Finding a crystal with a set longitudinal speed of sound among crystals that contain silicon

Target: a longitudinal speed of sound of 5.84 km/s, within 0.10 km/s. Candidates: 14 crystals that contain silicon. Each is calculated in turn with SevenNet-0 in SevenNet.

Known values of the volume per atom from earlier calculations are listed for all candidates.

<table>
<tr><th>candidate</th><th>structure</th><th>volume per atom (Å³)</th></tr>
<tr><td>SiGe8Sn</td><td>Cm</td><td>24.460</td></tr>
<tr><td>Si3Ge3N8</td><td>R-3m</td><td>9.334</td></tr>
<tr><td>YScSi2O7</td><td>C2/m</td><td>12.552</td></tr>
<tr><td>Ta3Co3SiGe2</td><td>P-6</td><td>13.973</td></tr>
<tr><td>VMoSi4</td><td>C2/m</td><td>13.264</td></tr>
<tr><td>WSiC2</td><td>Pmc2_1</td><td>10.925</td></tr>
<tr><td>Co2NiRuSi8</td><td>R3m</td><td>13.548</td></tr>
<tr><td>TaSi2C3</td><td>P3m1</td><td>11.662</td></tr>
<tr><td>Si4GeSn2</td><td>R3m</td><td>24.405</td></tr>
<tr><td>HfSiGe2O8</td><td>Pmmm</td><td>10.110</td></tr>
<tr><td>TaVSi2Ge2</td><td>C2</td><td>14.869</td></tr>
<tr><td>Si3Ge</td><td>P-4m2</td><td>21.120</td></tr>
<tr><td>Ti2TaPd3Si2Ge</td><td>Pm</td><td>15.315</td></tr>
<tr><td>Zr2TiSiO8</td><td>I-4</td><td>10.596</td></tr>
</table>

For crystals that contain silicon, earlier results link the volume per atom to the longitudinal speed of sound. A larger volume per atom mostly means a lower longitudinal speed of sound. Candidates are chosen accordingly.

1. TaVSi2Ge2 is calculated first. It gives 5.43 km/s.
2. Too low. The next pick is VMoSi4, whose volume per atom is smaller, at 13.264 Å³. It gives 7.41 km/s.
3. The target should lie near a volume per atom of 14.537 Å³, by a straight line through the last two results. Ta3Co3SiGe2 has 13.973 Å³, the nearest value left. The calculation gives 4.51 km/s.
4. The value lies below the target. So the next candidate should have a smaller volume per atom. Co2NiRuSi8 is chosen, at 13.548 Å³. Its result is 5.80 km/s.

Co2NiRuSi8 meets the target with 5.80 km/s. The search took four runs.